## Search for a given maximum zone-centre phonon frequency without LO shift among crystals of space group P-3m1

The question was which of 11 crystals of space group P-3m1 had a maximum zone-centre phonon frequency without LO shift of 222.5 cm⁻¹, within 20.0 cm⁻¹. The maximum zone-centre phonon frequency without LO shift was calculated for one candidate at a time with PET-OMat-S in UPET. Earlier calculations had given the bulk modulus for each candidate, listed in the table below.

<table>
<tr><th>candidate</th><th>bulk modulus (GPa)</th></tr>
<tr><td>Ni5Te8</td><td>60.06</td></tr>
<tr><td>V7WN8</td><td>325.53</td></tr>
<tr><td>YNbBe2Si2</td><td>128.05</td></tr>
<tr><td>Hf3Al2W3C4</td><td>197.31</td></tr>
<tr><td>Mn3CdTe4</td><td>37.26</td></tr>
<tr><td>PdPtTe2</td><td>96.96</td></tr>
<tr><td>SnPb2S3</td><td>54.00</td></tr>
<tr><td>ZrAlN2</td><td>222.28</td></tr>
<tr><td>CrMoN2</td><td>269.18</td></tr>
<tr><td>TlIr2Pb2</td><td>95.53</td></tr>
<tr><td>Mn2Pd</td><td>77.49</td></tr>
</table>

For crystals of space group P-3m1, earlier results indicated that the maximum zone-centre phonon frequency without LO shift was mostly higher where the bulk modulus was higher. This rule guided the search. The calculation for Hf3Al2W3C4, the starting candidate, gave 660.0 cm⁻¹. A candidate with a lower bulk modulus was needed because the result was too high. Mn3CdTe4, with 37.26 GPa, gave 146.6 cm⁻¹. A linear estimate from the last two results placed the target near a bulk modulus of 60.92 GPa. The closest candidate left was Ni5Te8, with 60.06 GPa, which gave 218.2 cm⁻¹. With this result the crystal sought was found, and no further candidates were calculated.